Suppose an effective electron mass of 0.601 mₑ is required, within 0.010 mₑ. Which of 8 crystals of space group Immm provides it? We calculate candidates one at a time, using the unnamed plane-wave code with PBEsol. Before starting, we collect the band gap of each candidate from earlier calculations in a table.

| candidate | band gap (eV) |
|---|---|
| KNa2Cl3 | 4.88 |
| NaLi5CdBr8 | 3.21 |
| Sr2CaF6 | 6.93 |
| NaLi2F3 | 7.47 |
| SrZn2O3 | 1.30 |
| Mg2VO3 | 1.07 |
| RbO | 1.82 |
| KAg2Cl3 | 1.46 |

Since earlier results for crystals of space group Immm show that a larger band gap mostly comes with a larger effective electron mass, the band gap serves as a guide.

1. The first candidate is NaLi5CdBr8, whose effective electron mass comes out as 0.357 mₑ.
2. Too low, then. Next is Sr2CaF6, whose band gap of 6.93 eV is larger, and it yields 0.521 mₑ.
3. To bring the value up, the next candidate has a larger band gap: NaLi2F3 (7.47 eV). It returns 0.714 mₑ.

After three runs, the search stops. Given the results and the guiding rule, the wanted crystal should have a band gap between 6.93 eV and 7.47 eV, yet no candidate still untried lies in that range. Of all the crystals computed, Sr2CaF6 came closest, with 0.521 mₑ.